Which of 12 crystals of space group C2/m has a formation energy of -2.554 eV/atom, within 0.090 eV/atom? Candidates were calculated one after another with SevenNet-l3i5 in SevenNet.

Each candidate's mean atomic mass, known in advance, appears in the table below.

```
candidate     mean atomic mass (u)
Sc5Ga2N7                      33.0
NaLiAl2O4                     18.5
HfV2C3                        52.7
ZnSiO3                        28.3
Ba2LaNbSe6                    98.0
FeNiW4B4                      89.3
LiAu7O4                      120.8
EuGaO3                        53.9
SrRuO3                        47.3
LuScTi2O7                     38.9
Co2NiSn2S2                    68.3
Rb2LuYMg8Sb8                  80.2
```

Guided by earlier results for crystals of space group C2/m, candidates were chosen on the basis that a higher mean atomic mass mostly goes with a higher formation energy among them.

The first candidate, ZnSiO3, gives a formation energy of -2.056 eV/atom. With the value above the target, we turned to NaLiAl2O4, whose mean atomic mass is lower at 18.5 u, giving -2.610 eV/atom. Since its value matches the target of -2.554 eV/atom within the tolerance, this crystal is the one that was looked for.